### Target phonon-limited hole mobility at 300 K across the stress of SiGe (zinc blende): scan over strain along [110] under uniaxial stress

This search looked for the strain along [110] under uniaxial stress at which SiGe (zinc blende) had a phonon-limited hole mobility at 300 K across the stress of 1286 cm²/(V s), within 50 cm²/(V s). All runs used r2SCAN in VASP 6.6.1. For the mobility, the bands were fitted to HSE06 in VASP, and the electron–phonon couplings come from a GGA in Quantum ESPRESSO. Calculations were possible only at -0.5, 0, +0.5 and +1 %, so the search was restricted to these settings.

At 0 %, the first calculation gave 1422 cm²/(V s). Because the value was too high and one run could not tell the direction, the next run was placed at +1 %. It gave 2995 cm²/(V s).

The result moved further from the target, so the search switched direction to -0.5 %, giving 1302 cm²/(V s). This was close enough to the target, and we stopped the search at that point.